**A crystal with a given change in volume per atom among palladium-doped crystals**

Goal: a change in volume per atom of 1.185 % ± 0.060 % among 11 palladium-doped crystals. Candidates are calculated one by one (PBE, the unnamed code). Known distances to the site's neighbours of the candidates, from earlier calculations:

| candidate | crystal structure | defect | mean distance to neighbours (Å) |
|---|---|---|---|
| LuCu5 | F-43m | Pd-doped, cell of 24 atoms | 2.9422 |
| Al3CuPt | P3m1 | Pd-doped, +2% biaxial strain in the (0001) plane, cell of 45 atoms | 2.6934 |
| AlNi | R-3m | Pd-doped, +1.6% biaxial strain in the (0001) plane, cell of 32 atoms | 2.6952 |
| Pt2Si3 | P6_3/mmc | Pd-doped, cell of 30 atoms | 2.5577 |
| Ag | fcc | Pd-doped, cell of 27 atoms | 2.9085 |
| Al3CoNiPt | C2/m | Pd-doped, cell of 24 atoms | 2.7486 |
| AlCu3Ag3Sn | Pm | Pd-doped, cell of 32 atoms | 2.8615 |
| CoCuSi4 | R-3m | Pd-doped, cell of 24 atoms | 2.4724 |
| AgAu7 | Fm-3m | Pd-doped, cell of 32 atoms | 2.9123 |
| CaCoAgAs2 | I-4m2 | Pd-doped, cell of 30 atoms | 2.7325 |
| LuInAu2 | Heusler | Pd-doped, cell of 32 atoms | 2.9684 |

Guide: for palladium-doped crystals, earlier results show a smaller change in volume per atom mostly where the distance to the site's neighbours is larger.

First: Pd-doped AlCu3Ag3Sn, giving 0.463 %.

Below the target, so a smaller distance to the site's neighbours is needed: Pd-doped Al3CuPt, at 2.6934 Å, gives 0.004 %.

The result for Pd-doped Al3CuPt moved away from the target, against the rule of thumb, so distance to the site's neighbours is not all that counts. The search continues. As the value is below the target, Pd-doped CoCuSi4 is chosen next for its smaller distance to the site's neighbours of 2.4724 Å, and it gives 1.159 %.

This matches 1.185 % within the tolerance, so this crystal is the one looked for.